Which of these 12 crystals that contain tantalum has a mean nearest-neighbour distance of 1.864 Å, within 0.030 Å? I answered this with MS2 calculations in VASP 6.6.1, one candidate after another.

Each candidate is listed with its mean atomic mass, known beforehand.

<table>
<tr><th>candidate</th><th>structure</th><th>mean atomic mass (u)</th></tr>
<tr><td>TaRu3</td><td>Cu3Au type</td><td>121.04</td></tr>
<tr><td>TaAl3Ni2</td><td>P4/mmm</td><td>63.21</td></tr>
<tr><td>TiTaNbCo9</td><td>P4mm</td><td>71.01</td></tr>
<tr><td>Ta4CoNi3Si4</td><td>Pm</td><td>89.26</td></tr>
<tr><td>TaVO5</td><td>P2/m</td><td>44.56</td></tr>
<tr><td>Ba2ScTaO6</td><td>Pmm2</td><td>59.66</td></tr>
<tr><td>TiTaW2</td><td>P4/mmm</td><td>149.12</td></tr>
<tr><td>HfTaVN3</td><td>P3m1</td><td>75.40</td></tr>
<tr><td>Ta3Ir</td><td>Pm-3n</td><td>183.77</td></tr>
<tr><td>TaMo</td><td>CsCl type</td><td>138.45</td></tr>
<tr><td>TaNb</td><td>Cmmm</td><td>136.93</td></tr>
<tr><td>TaInO4</td><td>P2/c</td><td>59.96</td></tr>
</table>

I rely on a trend seen in earlier results for crystals that contain tantalum: those with a higher mean atomic mass mostly have a larger mean nearest-neighbour distance. The first candidate is Ba2ScTaO6, and its mean nearest-neighbour distance comes out as 2.154 Å. That is too high, so I take a crystal with a lower mean atomic mass: TaVO5, with 44.56 u. It gives 1.877 Å. So this is the one, found after two runs.